The target was a mean nearest-neighbour distance of 2.031 Å, within 0.030 Å, and the candidates were 12 crystals of space group Immm. I calculated them one at a time with PBE in VASP. Here is the mean atomic mass for each candidate, which was known beforehand.

| candidate | mean atomic mass (u) |
|---|---|
| Ta2NbV2C5 | 62 |
| CoPd2Si6 | 49 |
| Mg2SnSe3 | 67 |
| Zr2NbC3 | 52 |
| La3SeS2 | 93 |
| Ge2SnS3 | 60 |
| Pt2Rh | 164 |
| Zr2VCN2 | 46 |
| GaSb | 96 |
| MnFeCo2 | 57 |
| Ti2TaNbO8 | 41 |
| Zr3GeO8 | 40 |

Earlier results for crystals of space group Immm showed that those with a higher mean atomic mass mostly had a larger mean nearest-neighbour distance, so I used that to guide the choice.

My first pick was Ge2SnS3, with a result of 2.726 Å. Too high, so I moved to a lower mean atomic mass and tried Zr3GeO8, whose mean atomic mass is 40 u. The result was 2.003 Å. That matched the target of 2.031 Å within the tolerance, which made this crystal the answer.